For Si3Ge3N8 (Pm), the mean nearest-neighbour distance depends on the strain along [001] under uniaxial stress. The aim is a mean nearest-neighbour distance of 1.783 Å, within 0.001 Å. We calculate it with PBE in VASP. Calculations are available only at the following settings: -1, 0, +1 and +2 %.

We begin at 0 %. The result is 1.779 Å. The current value is too low. We recall that stretching a crystal usually moves its atoms apart. This points to +1 % as the next setting, and the calculation gives 1.782 Å. This is within the tolerance. No further run is needed.